The mean nearest-neighbour distance of crystals of two elements and the search for a wanted value

Among 9 crystals of two elements, the task is to identify a crystal whose mean nearest-neighbour distance equals 1.71 Å within 0.03 Å. Each candidate in turn is calculated with r2SCAN+SOC in the unnamed code.

For all candidates the mean atomic mass is available in advance, as shown below.

| candidate | structure | mean atomic mass (u) |
|---|---|---|
| Zr2Ni | I4/mcm | 80 |
| In3Cu2 | P-3m1 | 94 |
| VN | rock salt | 32 |
| WP | WC type | 107 |
| InMo3 | P4/mmm | 101 |
| Si11Sn | P3m1 | 36 |
| MgZn2 | cubic Laves | 52 |
| SrO | NiAs type | 52 |
| Si3N4 | P6_3/m | 20 |

The choice was guided by a trend seen in earlier results for crystals of two elements, namely that a higher mean atomic mass mostly comes with a larger mean nearest-neighbour distance.

The first candidate is WP, and its mean nearest-neighbour distance comes out as 2.46 Å. As this is above the target, the next candidate is Si11Sn, whose mean atomic mass of 36 u is lower. Its calculation yields 2.37 Å. The value exceeds the target, and the search therefore moves to a lower mean atomic mass. For Si3N4, with a mean atomic mass of 20 u, the result is 1.73 Å. The result agrees with the target of 1.71 Å within the tolerance, and the search among the crystals ends here.